The task is to find the biaxial strain in the (010) plane that gives ZrTiPt2Si4 (Pm) a volume per atom of 15.153 Å³ within 0.020 Å³. Each run is a PET-MAD-S 1.6 calculation in UPET. We can run the calculations at -1.5, -0.75, 0, +0.75 and +1.5 % and at no other setting.

I started at -1.5 %, which gives 14.892 Å³. So far the value is too low. The next setting follows from the fact that stretching a crystal usually gives it more volume, which points to -0.75 %. Its result is 14.998 Å³. A straight line through the last two runs reaches the target at about +0.35 %. The nearest available setting is 0 %, which gives 15.111 Å³. The change was in the right direction but fell short, so I continued to +0.75 %, which gives 15.220 Å³. The search ends without a match. The results for 0 % and +0.75 %, which are adjacent settings, bracket 15.153 Å³, yet both miss the tolerance. Best is 0 % with 15.111 Å³, and interpolating linearly gives about +0.29 %.